Al4SnO8 (C2/m): setting the volume per atom by changing the biaxial strain in the (001) plane

For Al4SnO8 (C2/m), the biaxial strain in the (001) plane is changed until the volume per atom is 10.73 Å³, within 0.02 Å³. All runs are done with PBEsol in the unnamed code. Only the values -1.5, -0.75, 0, +0.75 and +1.5 % can be sampled in the calculations.

The starting point is 0 %. It gives 10.62 Å³. The value is too low at this point. We moved to +1.5 %, since stretching a crystal usually gives it more volume. The new value is 10.85 Å³. The last two runs, joined by a straight line, point to about +0.72 %. At +0.75 %, the nearest available setting, the result is 10.73 Å³. The result is within the tolerance, so the search stops. In total we made three runs.